### Crystals of space group Immm selected by Fermi velocity

Which of 10 crystals of space group Immm has a Fermi velocity of 3.9 ×10⁵ m/s, to within 0.1 ×10⁵ m/s? The Fermi velocity is obtained candidate by candidate from PBE calculations in CP2K. The geometries used here come from an earlier relaxation with PBEsol.

Already known for all candidates is the mean atomic mass, shown in the table below.

| candidate | mean atomic mass (u) |
|---|---|
| TiTaSi2 | 71.25 |
| Ni2Mo | 71.11 |
| Fe2Ni | 56.79 |
| Ni2Pd | 74.60 |
| VNi2 | 56.11 |
| InBi | 161.90 |
| MnFe2Co | 56.39 |
| NiCu2 | 61.93 |
| PtRu2 | 132.41 |
| Pt2Mo | 162.04 |

For crystals of space group Immm, previous results show a higher Fermi velocity in most cases where the mean atomic mass is higher. This relation directs the search. The search begins with MnFe2Co, whose Fermi velocity comes out as 3.1 ×10⁵ m/s. This is too low, so a crystal with a higher mean atomic mass is taken next: Ni2Mo, whose mean atomic mass is 71.11 u. It gives 3.9 ×10⁵ m/s. With its result inside the tolerance, this crystal is the one sought, and no further candidates are examined.